The aim of this search is to find the pressure at which the density of ZnSe (wurtzite) reaches 5.409 g/cm³, within 0.008 g/cm³. Each run is a PBEsol calculation in VASP. No run can be made at settings other than 0, 0.5, 1 and 2 GPa.

At 2 GPa, the first calculation gives 5.500 g/cm³.

So far the value is too high. It is known that pressure raises the density, and this points to 1 GPa as the next setting. The run there returns 5.424 g/cm³.

The change was in the right direction but too small. Moving further, to 0.5 GPa, gives 5.384 g/cm³.

Since 0.5 GPa and 1 GPa are neighbours among the available settings and their results bracket 5.409 g/cm³ without either being within the tolerance, no setting satisfies the search. The best available is 1 GPa, at 5.424 g/cm³. Linear interpolation gives about 0.81 GPa for the target.